### Finding the right pressure for a chosen lattice parameter a in Be (hcp)

At which pressure does the lattice parameter a of Be (hcp) reach 2.2377 Å, within 0.0040 Å? Calculations with r2SCAN+rVV10 in VASP 6.6.1 can answer this. Runs were possible at a fixed set of settings only. These were 0, 4, 8, 12 and 16 GPa.

At 0 GPa, the calculation gives 2.2620 Å. The search tries 4 GPa next and gets 2.2381 Å. The reason for this choice is simple. The value was too high, and pressure usually shortens the lattice parameters. This is close enough to the target of 2.2377 Å. The search stops after two runs.